## Crystals with the half-Heusler structure: selection by minimum optical phonon frequency

The task is to find which of 10 crystals with the half-Heusler structure has a minimum optical phonon frequency of 95.69 cm⁻¹, within 4.00 cm⁻¹. Single-candidate runs with PET-OMAD-S in UPET are used.

For each candidate, the volume per atom from earlier calculations is as follows.

| candidate | volume per atom (Å³) |
|---|---|
| ScAuGe | 19.8 |
| BaClF | 26.5 |
| NbRuSi | 16.7 |
| ScPtSb | 21.0 |
| ScAuSi | 19.1 |
| ScAuSn | 22.0 |
| MgAgP | 18.4 |
| MgNiBi | 19.7 |
| GaAgC | 13.5 |
| InAuPd | 20.3 |

Earlier results for crystals with the half-Heusler structure show that those with a larger volume per atom mostly have a lower minimum optical phonon frequency. This guides the choice of candidates.

1. First, ScPtSb is calculated, giving 152.36 cm⁻¹.
2. Too high. Moving to a larger volume per atom, BaClF (26.5 Å³) is calculated next and gives 72.39 cm⁻¹.
3. This is too low, so a crystal with a smaller volume per atom is next: ScAuSn, with a volume per atom of 22.0 Å³. It gives 150.73 cm⁻¹.

Search ended without a match. From the results obtained and the search rule, the wanted crystal should have a volume per atom between 22.0 Å³ and 26.5 Å³. No untried candidate falls in this interval. Closest result: BaClF, with 72.39 cm⁻¹.